The task is to pick from 8 films that contain tungsten the one whose surface energy comes within 0.06 J/m² of 3.08 J/m². Calculations with PET-OMat-S in UPET are run for one candidate at a time. From earlier calculations we have the mean nearest-neighbour distance for each candidate. These values are shown below.

| candidate | crystal structure | film | mean nearest-neighbour distance (Å) |
|---|---|---|---|
| CuW(100) | P4/nmm | 6.4 Å | 2.483 |
| CrW4(0001) | R-3m | 9.0 Å | 2.579 |
| WSnO4(100) | Cmmm | 13.6 Å | 1.996 |
| NbW(100) | Cmmm | 11.2 Å | 2.728 |
| AgW3(010) | Immm | 6.6 Å | 2.699 |
| WP2(010) | C2/m | 4.7 Å | 2.387 |
| W5Mo2(110) | C2/m | 4.3 Å | 2.502 |
| Ni4W(110) | I4/m | 12.0 Å | 2.509 |

Among films that contain tungsten, earlier results show that a larger mean nearest-neighbour distance mostly goes with a higher surface energy. This trend helps us decide which candidate to try next.

1. The search opens with WSnO4(100), whose surface energy is 1.71 J/m².
2. We are below the target and therefore move to a larger mean nearest-neighbour distance. For CuW(100), at 2.483 Å, we find 2.36 J/m².
3. The value lies below the target, so the next candidate should have a larger mean nearest-neighbour distance. We take NbW(100), with 2.728 Å, and obtain 3.06 J/m².

This crystal is therefore the one we were looking for.